**Tuning the lattice parameter c of Al4GaAs3P2 (Imm2) by share of As replaced by Sb**

At which share of As replaced by Sb does the lattice parameter c of Al4GaAs3P2 (Imm2) reach 28.22 Å, within 0.09 Å? Calculations with MACE-MPA-0 in MACE answer this. The data set covers 0, 16.7, 66.7, 83.3 and 100 % and no other settings.

At 83.3 %, the first run gives 29.54 Å. This is above the target, and the direction is not yet known. The next run is at 66.7 % and gives 29.21 Å. Drawing a straight line through the last two results puts the target near 17 %. The closest setting we can use is 16.7 %. The result is 28.47 Å. The last step went the right way but not far enough. The next run is at 0 %, further on. It gives 28.17 Å. This is within the tolerance. The search ends here. The runs can be interpolated. This puts exactly 28.22 Å at about 2.8 %.